A target lattice parameter c of 6.508 Å for Al3Co2 (C2/m), within 0.001 Å, is approached by varying the share of Co replaced by Fe, with each run computed using PET-OMat-S in UPET. Runs could be performed at 0, 8.33, 16.67 and 25 % only.

The first run, at 16.67 %, gives 6.498 Å. Being too low, this value is followed by a second run at 8.33 %, which is needed to determine the direction of change and gives 6.490 Å.

Linear estimation based on the last two runs gives a setting of about 27.1 %. The run at 25 %, the closest available, results in 6.507 Å. The target of 6.508 Å is thus met within the tolerance, and no further runs were required.